**Selecting crystals of four elements by shear modulus**

Among 10 crystals of four elements, one with a shear modulus of 12.49 GPa within 3.00 GPa is sought. MACE-MPA-0 calculations in MACE treat one candidate at a time.

Known volume per atom of the candidates, from earlier calculations:

```
candidate	volume per atom (Å³)
AlGa7As6N2 (R3m)	20.4
TiCoPtRu (Pmmm)	13.8
AlGa4As4P (I-4m2)	23.0
La2YTaO7 (Cmmm)	15.0
BaMgPt6O8 (Pm-3)	12.7
Ti2CoNiO6 (R3)	10.6
Cd4Hg2Te5S (P3m1)	35.3
AlRuBi2O6 (R3)	12.2
NbSi2BiO8 (I-4m2)	12.0
ZrHfTi2N4 (Cmme)	10.9
```

Among crystals of four elements, a larger volume per atom has mostly gone with a lower shear modulus in earlier results. The choice of the next candidate relies on this, within crystals of four elements only.

A first calculation for BaMgPt6O8 yields 62.01 GPa. The next candidate, AlGa4As4P, has a larger volume per atom of 23.0 Å³ and gives 36.91 GPa. By linear estimate from the last two results, the target lies near a volume per atom of 33.0 Å³. The closest remaining candidate, Cd4Hg2Te5S at 35.3 Å³, gives 12.22 GPa. This matches the target of 12.49 GPa within the tolerance, so the crystal is the one looked for.